**Product of resistivity and mean free path of TiRu (CsCl type) as a function of pressure**

For TiRu (CsCl type), the pressure is sought that gives a product of resistivity and mean free path of 14.8 ×10⁻¹⁶ Ω m², with a tolerance of 0.1 ×10⁻¹⁶ Ω m². All runs use PBE in VASP. No setting other than 0, 1.5, 3 and 4.5 GPa can be used in the runs.

The first run is made at 0 GPa and gives 15.4 ×10⁻¹⁶ Ω m². The first run used an end setting of the range and its result was too high, so only settings on one side remain. The next is 1.5 GPa, which gives 15.2 ×10⁻¹⁶ Ω m². On a linear estimate the target lies at about 4.5 GPa. Of the settings available, 4.5 GPa is nearest. It gives 14.8 ×10⁻¹⁶ Ω m². With this result inside the tolerance, the search is concluded.